At which pressure does the lattice parameter a of LiTa2AgO6 (Cmmm) come to 7.70 Å, within 0.01 Å? I settle this with PET-OMat-S+D3(BJ) calculations in UPET. I can run the calculations only at the following settings: 0, 3, 6 and 12 GPa.

My first calculation is at 0 GPa, with a result of 7.72 Å. So far the value is too high. It is known that pressure usually shortens the lattice parameters. I therefore choose 3 GPa as the next setting and obtain 7.67 Å. The search ends without a match. Neighbouring settings 0 GPa and 3 GPa bracket the target of 7.70 Å, yet both results stay outside the tolerance. I record 0 GPa as the closest, with 7.72 Å, and note that linear interpolation puts the target at about 1.2 GPa.